Finding the biaxial strain in the (001) plane that sets the strain normal to the plane of RuO2 (rutile)

Question: at which biaxial strain in the (001) plane does the strain normal to the plane of RuO2 (rutile) reach -1.132 %, within 0.200 %? We answer this with PET-MAD-S 1.6 calculations in UPET 0.3.1. Only the settings -3, -1.5, +1.5 and +3 % are available for runs.

We start at +3 %. The result is -2.078 %. The last result is too low. The relevant physics is that a crystal that is stretched in a plane usually gets thinner across it. +1.5 % lies on the side this suggests. Its result is -1.000 %. This value is close enough to the target of -1.132 %. The search took two runs.